Selecting among crystals of three elements by maximum zone-centre phonon frequency without LO shift

The search covers 10 crystals of three elements, looking for a maximum zone-centre phonon frequency without LO shift of 768 cm⁻¹ with a tolerance of 20 cm⁻¹. Each candidate is calculated separately with MACE-MPA-0+D3(BJ) in MACE 0.3.16.

The following table collects the bulk modulus of each candidate from earlier calculations.

\begin{tabular}{lrr}
\hline
candidate & structure & bulk modulus (GPa) \\
\hline
NbCuO3 & Cc & 165.3 \\
HfSi5N8 & R-3m & 284.2 \\
WMo3S8 & Imm2 & 73.7 \\
TiNiGe & half-Heusler & 149.1 \\
GdGa3O6 & Cm & 127.8 \\
Ga4N3Cl3 & Cm & 35.4 \\
Hf5SeS9 & P3m1 & 43.0 \\
ZrPtS4 & P3m1 & 48.7 \\
MgGeN2 & R3m & 130.6 \\
ScAlO3 & P6\_3/mmc & 199.3 \\
\hline
\end{tabular}

Earlier results show a trend among crystals of three elements: the bulk modulus and the maximum zone-centre phonon frequency without LO shift mostly rise together, so a higher bulk modulus points to a higher maximum zone-centre phonon frequency without LO shift. The candidates are chosen accordingly. Calculation starts with WMo3S8, whose maximum zone-centre phonon frequency without LO shift comes out at 485 cm⁻¹. With the result below the target, the search moves to a higher bulk modulus and takes NbCuO3 (165.3 GPa), which gives 764 cm⁻¹. This crystal meets the target of 768 cm⁻¹, so the search ends after two runs.